# Search among crystals that contain magnesium by band gap

Sought is the one among 15 crystals that contain magnesium whose band gap equals 6.44 eV within 0.20 eV. Each candidate is calculated in turn with G0W0@r2SCAN using VASP 6.6.1. Geometries come from an earlier relaxation with PBEsol.

The following table lists the known mean atomic mass of every candidate.

\begin{tabular}{lrr}
\hline
candidate & structure & mean atomic mass (u) \\
\hline
Li4Mg4BiAs3 & P-43m & 47 \\
MgZnS2 & P3m1 & 38 \\
MgS & wurtzite & 28 \\
Ca2MgSe3 & Immm & 57 \\
Li4Mg4Bi3As & P-43m & 69 \\
MgCdTeSe & P3m1 & 86 \\
Mg2Zn3CdS6 & P31m & 46 \\
LiMgAs & half-Heusler & 35 \\
MgO & rock salt & 20 \\
LiMgBi & half-Heusler & 80 \\
Ca2MgO3 & Immm & 25 \\
Mg3Be2Se4S & I-4m2 & 44 \\
MgZn3Cd2S6 & P31m & 53 \\
Ca2MgS3 & Immm & 33 \\
Li2Mg2BiAs & P-4m2 & 58 \\
\hline
\end{tabular}

In earlier results for crystals that contain magnesium, those with a higher mean atomic mass were mostly the ones with a smaller band gap. This is used to pick the next candidate. First comes Mg3Be2Se4S, whose band gap comes out as 4.38 eV. The next candidate, MgO, has a lower mean atomic mass (20 u), as the last result was too low. It gives 7.71 eV. Linear estimate from the last two results: a mean atomic mass of about 29 u. Nearest among those left is MgS with 28 u. Its result is 5.49 eV. From a linear estimate through the last two results, the target lies near a mean atomic mass of 25 u. The closest remaining candidate is Ca2MgO3, at 25 u, which gives 6.43 eV. Since the result falls within the tolerance of the target, this crystal is the answer and the search ends.